Target: a band gap of 3.00 eV, within 0.10 eV. Candidates: 11 crystals of space group Cm. Each is calculated in turn with PBE in SIESTA. Each crystal structure was first relaxed with PBEsol. The present values were calculated afterwards.

For each candidate, the mean atomic mass is already known. It is given below.

```
candidate,mean atomic mass (u)
CdCu4O5,45
Al6SbAsP4,40
Al6SbAs3P2,48
AlInB4N6,22
Ti3TaSi8,46
YSc2Al3N6,29
Si5PbC6,35
ScGa3O6,35
Al2GaInO6,33
Mn2PCl,44
HfTi,113
```

Guide for the search: earlier results for crystals of space group Cm. In these, the band gap is mostly smaller where the mean atomic mass is higher.

The first calculation is for Al6SbAs3P2. The result is 1.25 eV. The result falls short. The search moves to a lower mean atomic mass. The candidate is YSc2Al3N6, at 29 u. The result is 0.82 eV. The rule of thumb fails for YSc2Al3N6. Its result lies further from the target. Other factors besides the mean atomic mass matter. Since the value is too low, AlInB4N6 follows. Its mean atomic mass of 22 u is lower. The calculation gives 3.06 eV. The tolerance is met. This crystal is the result of the search.